### Searching crystals that contain zinc for a chosen band gap

The question is which of 11 crystals that contain zinc has a band gap of 1.57 eV, within 0.09 eV. We calculate the band gap with vdW-DF-cx in SIESTA 5.4.2, one candidate at a time.

The table below lists the formation energy for every candidate, taken from earlier calculations.

<table>
<tr><th>candidate</th><th>structure</th><th>formation energy (eV/atom)</th></tr>
<tr><td>Mg3Zn2CdS6</td><td>Pm</td><td>-1.1844</td></tr>
<tr><td>ZnBe3Te2S2</td><td>R3m</td><td>-0.5843</td></tr>
<tr><td>MgZnO2</td><td>P4/mmm</td><td>-2.2523</td></tr>
<tr><td>Zn2NiCu</td><td>Pmmm</td><td>-0.2061</td></tr>
<tr><td>ZnCd2SeS2</td><td>Imm2</td><td>-0.6813</td></tr>
<tr><td>ZnGeN2</td><td>P-6m2</td><td>0.5078</td></tr>
<tr><td>ZnAl2S4</td><td>spinel</td><td>-1.3108</td></tr>
<tr><td>MgZn2Ge3O6</td><td>P3m1</td><td>-1.3783</td></tr>
<tr><td>Mg2ZnCdSe4</td><td>Cm</td><td>-0.9405</td></tr>
<tr><td>ZnPbS2</td><td>Cm</td><td>-0.6628</td></tr>
<tr><td>Zn2GaCuTe4</td><td>I-42m</td><td>-0.2280</td></tr>
</table>

The choice is guided by earlier results for crystals that contain zinc, in which a higher formation energy mostly came with a smaller band gap. The first candidate is ZnGeN2, which gives 0.00 eV. The result is below the target, so we pick a crystal with a lower formation energy, namely Mg2ZnCdSe4 at -0.9405 eV/atom, and get 1.50 eV. So this crystal is the match, and the search ends after two runs.